### Target lattice parameter a of HfNbN2 (P-6m2): scan in pressure

For HfNbN2 (P-6m2), the pressure is varied until the lattice parameter a is within 0.003 Å of 3.017 Å. All runs use PBEsol in GPAW. The data set contains runs at 0, 5, 10 and 15 GPa and at no other settings.

The first run, at 5 GPa, gives 3.007 Å. The current value is too low. Since pressure usually shortens the lattice parameters, the next setting is 0 GPa, which gives 3.023 Å. The search ends without a match. The target 3.017 Å lies between the results for the adjacent settings 0 GPa and 5 GPa, and both are outside the tolerance. 0 GPa comes closest (3.023 Å). A straight line between the two results gives about 1.9 GPa.